Finding the strain along [1-100] under uniaxial stress that gives Al3InC3 (P-6m2) a chosen transverse strain

The goal is to find the strain along [1-100] under uniaxial stress that gives Al3InC3 (P-6m2) a transverse strain of −0.22 %, within 0.05 %. Calculations with PBE in CP2K are used for this. The set of possible settings is -1.5, -0.75, +0.75 and +1.5 %, and no others can be run.

A first run is made at −1.5 %. It gives 0.48 %. So far the result is too high. Since a crystal that is stretched in one direction usually shrinks across it, the next setting should be −0.75 %. The run with −0.75 % gives 0.24 %. The last two runs define a straight line. This line reaches the target at roughly +0.69 %. The run at the nearest setting, +0.75 %, gives −0.24 %. This is within the tolerance. The search is complete.